## Selection by density among crystals of space group I4mm that contain germanium

PET-OMAD-S calculations in UPET 0.3.1 are used to identify, among 11 crystals of space group I4mm that contain germanium, a crystal whose density equals 7.6 g/cm³ within 0.3 g/cm³. One candidate is calculated at a time.

The candidates are listed below together with their known mean atomic masses.

```
candidate      mean atomic mass (u)
SrPdGe3                       82.39
Pt4SiGe3                     128.29
WGeO5                         48.07
La2Sc2SiGe                    78.07
CoPdPt2Si2Ge2                 94.62
WSiGe                         94.85
LaFeGe3                       82.53
Pt6GeSb                      170.61
Cu8Si3Ge                      55.44
TaSiGe                        93.89
VSiGe                         50.55
```

In previous results for crystals of space group I4mm that contain germanium, the mean atomic mass and the density tend to rise together, so a higher mean atomic mass is taken to indicate a higher density when candidates are selected.

TaSiGe is calculated first and gives 10.3 g/cm³. A lower mean atomic mass is sought next because the value is too high, and La2Sc2SiGe, with a mean atomic mass of 78.07 u, gives 5.3 g/cm³. Taking a straight line through the preceding two results, a mean atomic mass near 85.35 u is predicted. Among the remaining crystals, LaFeGe3 (82.53 u) is nearest and yields 7.5 g/cm³. This crystal is therefore the one sought, and the search was ended after three runs.